At what share of Ta replaced by Nb does the density of states near the Fermi level of Ta (bcc) come to 1.317 states/eV per atom, to within 0.005 states/eV per atom? I looked for it with r2SCAN+rVV10, run in VASP 6.6.1. Before these calculations, the structures were relaxed with PBE. The settings available to me are 0, 25, 50 and 75 %, and nothing in between.

The first run, at 75 %, gives 1.337 states/eV per atom. Since the first run already used a setting at the end of the range, there was nowhere to go but back. Its value had been too high. I moved to 25 %. That run gives 1.278 states/eV per atom. The linear estimate from the last two runs is about 58 %. I used 50 %, the closest setting, and got 1.315 states/eV per atom. That is within the tolerance, so the search stops here.